# Which value of the share of Zn replaced by Cd gives MgZn2O3 (Cm) the wanted formation energy

This section finds the share of Zn replaced by Cd that gives MgZn2O3 (Cm) a formation energy of -1.569 eV/atom, within 0.020 eV/atom. All runs used PBEsol as implemented in VASP 6.6.1. Only 0, 25, 50, 75 and 100 % are available as settings for the runs.

Starting at 25 %, we obtain -1.803 eV/atom. This is too low. To find the direction, we made a second run at 50 %, which gives -1.729 eV/atom.

We went further in the same direction, to 75 %. This gives -1.648 eV/atom. A straight line through the last two runs points to about 99 %. The run at 100 %, the nearest setting, gives -1.560 eV/atom. The search stops here, since the result matches -1.569 eV/atom within the tolerance.